Among 12 copper-doped crystals, we seek one whose substitution energy is 0.7 eV, to within 0.1 eV. Runs in VASP with PBE give the substitution energy candidate by candidate.

The table lists the distance to the site's neighbours of every candidate, taken from earlier calculations.

```json
[
  {"candidate": "NiMoSi", "crystal structure": "half-Heusler", "defect": "Cu-doped, cell of 24 atoms", "mean distance to neighbours (Å)": 2.4616},
  {"candidate": "Mg4ZrN4", "crystal structure": "P-43m", "defect": "Cu-doped, cell of 36 atoms", "mean distance to neighbours (Å)": 2.1628},
  {"candidate": "Zn3CdSe4", "crystal structure": "P-43m", "defect": "Cu-doped, cell of 32 atoms", "mean distance to neighbours (Å)": 2.4320},
  {"candidate": "PdSe", "crystal structure": "NiAs type", "defect": "Cu-doped, cell of 36 atoms", "mean distance to neighbours (Å)": 2.6779},
  {"candidate": "ZnWO4", "crystal structure": "P2/c", "defect": "Cu-doped, cell of 24 atoms", "mean distance to neighbours (Å)": 2.1244},
  {"candidate": "MgF2", "crystal structure": "Imma", "defect": "Cu-doped, cell of 24 atoms", "mean distance to neighbours (Å)": 2.0097},
  {"candidate": "Fe", "crystal structure": "I4/mmm", "defect": "Cu-doped, cell of 32 atoms", "mean distance to neighbours (Å)": 2.5189},
  {"candidate": "Zn2Al3GaO8", "crystal structure": "R-3m", "defect": "Cu-doped, cell of 28 atoms", "mean distance to neighbours (Å)": 1.9910},
  {"candidate": "Ni", "crystal structure": "fcc", "defect": "Cu-doped, cell of 27 atoms", "mean distance to neighbours (Å)": 2.5003},
  {"candidate": "Pd2Ir", "crystal structure": "CdI2 type", "defect": "Cu-doped, cell of 27 atoms", "mean distance to neighbours (Å)": 2.7494},
  {"candidate": "BaPtSb", "crystal structure": "P-6m2", "defect": "Cu-doped, cell of 24 atoms", "mean distance to neighbours (Å)": 2.5880},
  {"candidate": "Mg2SiSnN4", "crystal structure": "I-4", "defect": "Cu-doped, cell of 32 atoms", "mean distance to neighbours (Å)": 2.1119}
]
```

For copper-doped crystals, earlier results link a larger distance to the site's neighbours to a lower substitution energy in most cases. The search uses this to pick candidates. The first candidate is Cu-doped Zn2Al3GaO8, with a substitution energy of 2.6 eV. Since the value is too high, we choose Cu-doped Mg4ZrN4, whose distance to the site's neighbours is larger at 2.1628 Å. Its result is 1.8 eV. A linear estimate points to a distance to the site's neighbours of roughly 2.3990 Å. The closest remaining candidate is Cu-doped Zn3CdSe4, with 2.4320 Å. It yields 1.3 eV. The value is too high. Next comes Cu-doped Fe, with a larger distance to the site's neighbours of 2.5189 Å, and it gives 0.7 eV. The value falls within the tolerance, which makes this the crystal the search looks for.